We seek the share of S replaced by O at which the density of BaS (rock salt) reaches 4.4 g/cm³ within 0.1 g/cm³, using calculations with PBEsol in VASP 6.6.1. Calculations are available only at 0, 25, 50, 75 and 100 %.

The first run, at 75 %, gives 5.4 g/cm³. This is too high, and one run does not show which way to go, so a second run is made at 25 %. It gives 4.7 g/cm³. From a straight line through the last two results, the target lies at about 4 %. We run at 0 %, the nearest setting available, and obtain 4.4 g/cm³. This lies within tolerance, so the search stops after three runs.